To find the biaxial strain in the (001) plane that gives YCrO3 (Pnma) a mean nearest-neighbour distance of 2.0737 Å within 0.0020 Å, I ran PET-OMat-S calculations in UPET 0.3.1. We can only run the calculations at -1.5, 0, +1.5 and +3 %.

The first setting is 0 %. The result is 2.0628 Å. The value so far is too low. Since stretching a crystal usually moves its atoms apart, the next run was +3 %, which gave 2.0785 Å. The linear estimate from the last two runs is about +2.1 %. The closest setting available is +1.5 %, giving 2.0708 Å. The search ends without a setting inside the tolerance. +1.5 % and +3 % are neighbours, and 2.0737 Å falls between their results, yet both miss it. +1.5 % comes closest with 2.0708 Å. Interpolating linearly between the two gives about +2.1 % for 2.0737 Å.

Here are the runs, in the order in which they were made:

| strain (%) | mean nearest-neighbour distance (Å) |
|---|---|
| 0 | 2.0628 |
| 3 | 2.0785 |
| 1.5 | 2.0708 |